I looked for the biaxial strain in the plane normal to [111] at which the volume per atom of PbF2 (fluorite) hits 18.13 Å³ (tolerance 0.02 Å³), using PBE in the unnamed code. Runs are only available at -0.42, 0, +0.83, +1.25 and +2.5 %.

At 0 % the result is 18.01 Å³. The value is too low, and since stretching a crystal usually gives it more volume, the next run uses +1.25 %. It gives 18.21 Å³. The last two runs, joined by a straight line, put the target near +0.75 %. The closest available, +0.83 %, gives 18.14 Å³. This hits the target: 18.14 Å³ at +0.83 %, after three runs in total.